The biaxial strain in the (001) plane at which MoGe2 (Pnma) reaches the wanted strain normal to the plane

The question was which biaxial strain in the (001) plane brings the strain normal to the plane of MoGe2 (Pnma) to -3.0 %, give or take 0.3 %. I answered it with SevenNet-0 runs in SevenNet. Keep in mind that the settings are limited to -3, -1.5, +1.5 and +3 %.

The first run, at -3 %, gave 3.6 %.

The value so far is too high. We know that a crystal that is stretched in a plane usually gets thinner across it. So I tried -1.5 % next. It gives 1.6 %.

Drawing a straight line through the last two points gives about +1.9 %. The closest I could run was +1.5 %, which gave -1.4 %.

A straight line through the two latest results hits the target near +3.1 %. The nearest setting is +3 %, and there the result was -2.9 %.

This lies within the tolerance of the target. The search took four runs.